The search looks among 11 crystals of the NiAs type for one with a maximum zone-centre phonon frequency without LO shift of 205 cm⁻¹, to within 20 cm⁻¹. Candidates are calculated one after the other with r2SCAN in the unnamed plane-wave code.

Earlier calculations give the mean nearest-neighbour distance of each candidate, as listed below.

\begin{tabular}{lr}
\hline
candidate & mean nearest-neighbour distance (Å) \\
\hline
VS & 2.38 \\
NbS & 2.52 \\
TaS & 2.51 \\
HfN & 2.27 \\
TaN & 2.21 \\
NiSb & 2.58 \\
SiGe & 2.61 \\
CoSe & 2.44 \\
TiS & 2.48 \\
ZrC & 2.35 \\
MnSe & 2.70 \\
\hline
\end{tabular}

Earlier results for crystals of the NiAs type show that those with a larger mean nearest-neighbour distance mostly have a lower maximum zone-centre phonon frequency without LO shift. This guides the choice of the next candidate.

For the first candidate, NiSb, the result is 258 cm⁻¹. Too high, so SiGe is tried next, with a larger mean nearest-neighbour distance of 2.61 Å. Its result is 257 cm⁻¹. That is too high, so a crystal with a larger mean nearest-neighbour distance comes next: MnSe, whose mean nearest-neighbour distance is 2.70 Å. It gives 217 cm⁻¹. With this result the target is met, and the search among the crystals is complete.